# Finding a crystal with a set density among crystals that contain carbon

Which of 15 crystals that contain carbon has a density of 11.85 g/cm³, within 0.30 g/cm³? To answer this, the density was calculated one candidate at a time using PBEsol in Quantum ESPRESSO. The following table gives the mean atomic mass of each candidate, which was known before the search.

```
candidate	structure	mean atomic mass (u)
MnCrB7C	Pm	19
Na2Cd2TeC	Pmm2	68
ZrTaC2	P4/mmm	74
Nb2MoCN2	P3m1	54
Nb2Si2C3	I4/mmm	40
Ti2CN	Cm	30
TiTaC2	I4_1/amd	63
WMoSi2C4	P3m1	48
Ta2NbCN2	Amm2	82
Zr4As4C	I4/mmm	75
SrHfB2C2	P-3m1	52
Ti2VC2N	I4mm	31
Ta6CN2	C2/m	125
Mn4Sn2CN	P-3m1	60
Nb2CN	P-6m2	53
```

For crystals that contain carbon, earlier results indicate that a higher mean atomic mass usually goes together with a higher density. This helped in deciding which candidate to try.

Starting with ZrTaC2, the density comes out as 10.49 g/cm³. As this is too low, a crystal with a higher mean atomic mass was needed, so Ta2NbCN2 (mean atomic mass of 82 u) came next and gave 11.97 g/cm³. Since this result lies within the tolerance, this crystal is the one being looked for, and the search was complete after two runs.